Searching films with (10-10) faces for a chosen surface energy

To find which of 9 films with (10-10) faces reached a surface energy of 2.25 J/m², within 0.10 J/m², candidates were calculated singly with PET-OMat-S in UPET.

Below are the candidates together with their mean nearest-neighbour distance, as found in earlier calculations.

| candidate | crystal structure | film | mean nearest-neighbour distance (Å) |
|---|---|---|---|
| ZrTaN2(10-10) | P-3m1 | 10.4 Å | 2.19 |
| TiCrP(10-10) | P-62m | 11.1 Å | 2.39 |
| Zr2TaC3(10-10) | P-3m1 | 11.2 Å | 2.19 |
| CaCdPb(10-10) | P-62m | 13.3 Å | 3.12 |
| TaAl(10-10) | R-3m | 4.2 Å | 2.73 |
| Al5Mo(10-10) | P6_322 | 4.2 Å | 2.64 |
| Cu5W(10-10) | P6_322 | 3.9 Å | 2.46 |
| TaW6(10-10) | R-3 | 10.3 Å | 2.67 |
| CrGeTe2(10-10) | P-3m1 | 3.6 Å | 2.83 |

Previous calculations on films with (10-10) faces had shown a tendency for the surface energy to be lower when the mean nearest-neighbour distance was larger. That tendency guided which candidate came next.

TiCrP(10-10) was calculated first. Its surface energy came to 2.36 J/m². That was too high, so the next candidate had a larger mean nearest-neighbour distance: Al5Mo(10-10), with 2.64 Å. It gave 1.83 J/m². Joining the last two results with a straight line suggested a mean nearest-neighbour distance near 2.44 Å. Cu5W(10-10), at 2.46 Å, was the nearest remaining choice and gave 1.83 J/m². That was where the search stopped. Both the earlier results and the guiding rule pointed to a mean nearest-neighbour distance between 2.39 Å and 2.46 Å, but none of the remaining candidates sat in that window. TiCrP(10-10) had come closest, at 2.36 J/m².